Here the candidates are 11 crystals with the Heusler structure, and the target is a Fermi velocity of 4.0 ×10⁵ m/s within 0.3 ×10⁵ m/s. We compute it with LDA in VASP for one crystal at a time. Before starting, it helps to collect what earlier calculations tell us about the volume per atom of each candidate:

| candidate | volume per atom (Å³) |
|---|---|
| CuAu2Sn | 16.87 |
| MnGa2Ni | 11.53 |
| Li2CdPd | 13.89 |
| Al2CuIr | 13.03 |
| Mn2AuPd | 14.46 |
| Mg2CdAg | 18.15 |
| Au2PdSn | 17.09 |
| Mg2CdCu | 16.92 |
| Mg2CdAu | 17.86 |
| AlNi2W | 12.21 |
| Al2AuPd | 14.61 |

Among crystals with the Heusler structure, a larger volume per atom has so far mostly gone with a higher Fermi velocity. This guides the choice of the next candidate.

We start with Mg2CdCu and obtain 12.3 ×10⁵ m/s. The value exceeds the target, so MnGa2Ni, with a smaller volume per atom of 11.53 Å³, comes next and gives 3.6 ×10⁵ m/s. Drawing a straight line through the last two results, we expect the target at a volume per atom of roughly 11.78 Å³. We take AlNi2W (12.21 Å³) and obtain 4.1 ×10⁵ m/s. The search ends here, since this is the crystal we wanted.